There are 15 crystals that contain carbon to choose from. We want one whose minimum direct gap is 3.29 eV, to within 0.20 eV. The minimum direct gap is calculated for each candidate in turn, with VASP at the r2SCAN+rVV10 level. Earlier calculations give the mean nearest-neighbour distance of each candidate. The table below lists them.

\begin{tabular}{lrr}
\hline
candidate & structure & mean nearest-neighbour distance (Å) \\
\hline
Se2C & Pnma & 1.70 \\
Se2C & Cmce & 1.70 \\
SnC & P6\_3mc & 2.18 \\
Te2C & Pa-3 & 1.91 \\
Mg2C & antifluorite & 2.34 \\
TaGaC2 & P6\_3mc & 2.03 \\
Si11C & C2 & 2.16 \\
K2PtC2 & P-3m1 & 2.09 \\
HCCl2 & P2\_1/c & 1.43 \\
HfC & zinc blende & 2.17 \\
Si7GeC8 & P3m1 & 1.89 \\
HC & P-3m1 & 1.11 \\
Be2C & antifluorite & 1.87 \\
GePbC2 & P-6m2 & 2.03 \\
MgC2 & rutile & 1.55 \\
\hline
\end{tabular}

For crystals that contain carbon, earlier results link mean nearest-neighbour distance and minimum direct gap. As the mean nearest-neighbour distance rises, the minimum direct gap usually falls. The choice follows that link.

Candidate 1 is TaGaC2. It gives 1.49 eV. The result is below the target. The next candidate should have a smaller mean nearest-neighbour distance. We take Se2C (Pnma), whose mean nearest-neighbour distance is 1.70 Å, and get 2.38 eV. A straight line through the last two results puts the target at a mean nearest-neighbour distance of about 1.36 Å. Of the remaining candidates, HCCl2 comes nearest (1.43 Å). It gives 5.66 eV. Above target. The next choice is MgC2, with a larger mean nearest-neighbour distance of 1.55 Å. Its result is 3.16 eV. With 3.16 eV, MgC2 is close enough to 3.29 eV. We stop here after four runs.